**Targeting a prescribed volume per atom of NbSiAs (P4/nmm) via the pressure**

We determine the pressure at which the volume per atom of NbSiAs (P4/nmm) reaches 15.86 Å³ within 0.03 Å³, using PET-OMat-S calculations in UPET. Calculations are available only at the following settings: 0, 2, 4 and 6 GPa.

The first setting, 0 GPa, yields 16.43 Å³.

The current value is too high. Since pressure lowers the volume per atom, the next run uses 4 GPa and gives 16.03 Å³.

A straight line through the last two runs reaches the target at about 5.7 GPa. The nearest available setting, 6 GPa, gives 15.85 Å³.

This meets the target of 15.86 Å³ within tolerance, and the search stops.